## Searching films that contain cadmium for a target band gap

Which of 11 films that contain cadmium has a band gap of 1.234 eV, within 0.080 eV? Candidates are calculated one at a time with PBE using VASP.

The following values of the mean nearest-neighbour distance were calculated earlier. There is one per candidate.

<table>
<tr><th>candidate</th><th>crystal structure</th><th>film</th><th>mean nearest-neighbour distance (Å)</th></tr>
<tr><td>CdSe(110)</td><td>zinc blende</td><td>11.0 Å</td><td>2.644</td></tr>
<tr><td>Li2ZnCdP2(11-20)</td><td>R3m</td><td>6.3 Å</td><td>2.484</td></tr>
<tr><td>CdF2(111)</td><td>fluorite</td><td>15.9 Å</td><td>2.379</td></tr>
<tr><td>LiCdAs(110)</td><td>half-Heusler</td><td>8.9 Å</td><td>2.691</td></tr>
<tr><td>CdSiAs2(110)</td><td>I-42d</td><td>8.5 Å</td><td>2.430</td></tr>
<tr><td>MgCdS2(11-20)</td><td>P3m1</td><td>4.1 Å</td><td>2.409</td></tr>
<tr><td>Zn2CdTe3(11-20)</td><td>P3m1</td><td>8.9 Å</td><td>2.667</td></tr>
<tr><td>Mg2CdO3(010)</td><td>Immm</td><td>6.7 Å</td><td>2.166</td></tr>
<tr><td>ZnCdTe2(11-20)</td><td>R3m</td><td>6.8 Å</td><td>2.686</td></tr>
<tr><td>ZnCdHgTe3(010)</td><td>Imm2</td><td>9.2 Å</td><td>2.734</td></tr>
<tr><td>Cd4HgS5(11-20)</td><td>R3m</td><td>8.4 Å</td><td>2.507</td></tr>
</table>

For films that contain cadmium, earlier data link mean nearest-neighbour distance and band gap in opposite directions. A larger mean nearest-neighbour distance mostly comes with a smaller band gap. The search follows this link.

The first candidate is LiCdAs(110). Its band gap comes out as 0.528 eV. The value is too low. The next crystal, Cd4HgS5(11-20), has a smaller mean nearest-neighbour distance of 2.507 Å. The result is 1.415 eV. The value is too high. The next crystal, CdSe(110), has a larger mean nearest-neighbour distance of 2.644 Å. The result is 1.202 eV. This matches the target of 1.234 eV within the tolerance. The search ends with this crystal.